For Hf2VRe3 (P6_3/mmc), the goal is a lattice parameter c of 8.487 Å within 0.002 Å, and PBE calculations in Quantum ESPRESSO are used to find the share of Hf replaced by Zr that achieves it. Because the runs could be performed only at 0, 25, 50, 75 and 100 %, the search for the wanted value is restricted to these settings.

A first calculation at 50 % gives 8.474 Å. That value falls short of the target, but one run alone does not tell which way to move, so we add a run at 75 %, which gives 8.486 Å. That is close enough to the target of 8.487 Å, and the search is complete after two runs.